**Picking one of the crystals of space group R-3m by its volume per atom**

Out of 9 crystals of space group R-3m, which has a volume per atom of 14.2 Å³, within 0.3 Å³? I computed candidates one after another with OFR2 in VASP.

Candidates and their known mean atomic mass:

```
candidate	mean atomic mass (u)
Hf2Al3Ir	105.02
Nb2Cr3Mo	72.96
BP	20.89
CoPtO2	71.50
Hf2Al3Rh	90.14
Hf2AlC	98.99
GdMg2Pt9	163.47
InCd2N	88.41
MgSn2As2	82.31
```

Among crystals of space group R-3m, those with a higher mean atomic mass have mostly had a larger volume per atom in earlier results. That guides which candidate to try. Hf2Al3Rh goes first and gives a volume per atom of 16.4 Å³. Since the value is too high, the next candidate is CoPtO2, whose mean atomic mass is lower (71.50 u). Result: 10.1 Å³. A straight line through the last two results puts the target at a mean atomic mass of about 83.63 u. Closest among those left is MgSn2As2 (82.31 u), which gives 23.4 Å³. Linear estimate: the target sits at a mean atomic mass near 74.83 u. Of the remaining candidates, Nb2Cr3Mo (72.96 u) is closest, giving 14.3 Å³. It matches 14.2 Å³, which ends the search after four runs.